**Searching among crystals of three elements for a target electronic permittivity**

We search 16 crystals of three elements for one whose electronic permittivity equals 25.180 within 0.300. Each candidate requires a calculation with PBEsol, carried out in Quantum ESPRESSO 7.5.

The table below lists the band gap of every candidate, taken from earlier calculations.

```
candidate,structure,band gap (eV)
MgIn2S4,spinel,1.7
Si3SnO8,Cmmm,3.4
Al3As2P,I-4m2,1.3
LiAsF6,R-3,5.0
Si5GeN8,I-4,3.6
NbRuBi,half-Heusler,0.4
Zn3SeS2,P6_3mc,1.6
BaSr3S4,Pm-3m,2.1
Si3GeC4,P3m1,1.9
Al2InN3,Immm,2.4
Rb3LiI4,Pm-3m,3.2
Na8Se3S,Pm-3m,2.1
RbAuBr4,P2_1/c,1.5
Ge3SnO8,P2,1.6
Cs3NaCl4,Pm-3m,4.1
SrHfO3,Imma,4.0
```

In earlier results for crystals of three elements, the band gap and the electronic permittivity mostly move in opposite directions: a larger band gap goes with a lower electronic permittivity. This is used to select the next candidate. Starting with LiAsF6, the electronic permittivity is found to be 2.059. Since the value lies below the target, NbRuBi follows, with its smaller band gap of 0.4 eV. It yields 24.983. This crystal is therefore the one that was sought, and the search ends here.